The search covers 14 crystals that contain gallium. The goal is a band gap of 0.635 eV, within 0.070 eV. One by one, candidates get a revPBE calculation in PySCF. A separate method, PBEsol, was used earlier to relax the crystal structures.

We already know the mean atomic mass of all candidates. Here it is.

```
candidate           mean atomic mass (u)
GaAlP2 (Pmc2_1)                     39.7
Al2GaNi2 (P3m1)                     48.2
GaW3N (Pm-3m)                      127.0
GaBP2 (Pmc2_1)                      35.6
AlGa2BP4 (Pm)                       37.6
Nb3Ga (Pm-3n)                       87.1
AlGaIn2Sb4 (P-4m2)                 101.7
Al2GaSb3 (P3m1)                     81.5
Ga2O3 (Cmc2_1)                      37.5
Hf3ZnGa3Co2 (P-6)                  103.1
TbZn2Ga (Heusler)                   89.9
Al2GaP3 (P3m1)                      36.1
Al2GaBi3 (P3m1)                    125.1
AlGa2P3 (P3m1)                      43.2
```

Among crystals that contain gallium, a higher mean atomic mass mostly goes with a smaller band gap, according to earlier results. The search uses this to pick the next candidate. We start with AlGa2P3. The result is 1.717 eV. The result is above the target. We turn to a crystal with a higher mean atomic mass: Nb3Ga, at 87.1 u. Its result is 0.000 eV. Fitting a straight line to the last two results gives a mean atomic mass of about 70.9 u. So Al2GaSb3 is next, at 81.5 u. Its result is 0.621 eV. That is close enough to 0.635 eV. The search among the crystals ends here.